Candidates: 11 point defects in crystals that contain gallium. Target substitution energy: 0.42 eV, within 0.07 eV. Method: PBEsol in VASP, one candidate at a time. Earlier calculations give the change in volume per atom of each candidate:

| candidate | crystal structure | defect | change in volume (%) |
|---|---|---|---|
| AlGaAu | I-4m2 | Si-doped, +4.5% biaxial strain in the (001) plane, cell of 24 atoms | -0.637 |
| Ga3Sb2As | Imm2 | In-doped, cell of 30 atoms | 1.405 |
| GaCuS2 | R-3m | Ge-doped, cell of 28 atoms | 0.405 |
| Sc5GaN6 | C2/m | Pb-doped, cell of 36 atoms | 1.411 |
| GaP | R-3m | As-doped, +0.75% biaxial strain in the (0001) plane, cell of 28 atoms | 0.387 |
| GaAl3N4 | P3m1 | In-doped, cell of 32 atoms | 2.172 |
| GaInPt | half-Heusler | Pd-doped, cell of 24 atoms | -0.140 |
| Ga4As3N | P-43m | P-doped, cell of 32 atoms | -0.754 |
| Ga2HgTe4 | I-4 | Cd-doped, cell of 35 atoms | 0.379 |
| Ga6AsP5 | P3m1 | Ge-doped, cell of 36 atoms | 0.674 |
| GaAlAs2 | P3m1 | Zn-doped, cell of 36 atoms | -0.234 |

Earlier results for point defects in crystals that contain gallium show a trend. Those with a larger change in volume per atom mostly have a higher substitution energy. This guides the choice. First up: Zn-doped GaAlAs2, with a calculated substitution energy of 0.78 eV. The result exceeds the target. So the search moves to a smaller change in volume per atom, picking Si-doped AlGaAu (-0.637 %). The result is 0.41 eV. This crystal fits the requirement. No further candidates are needed.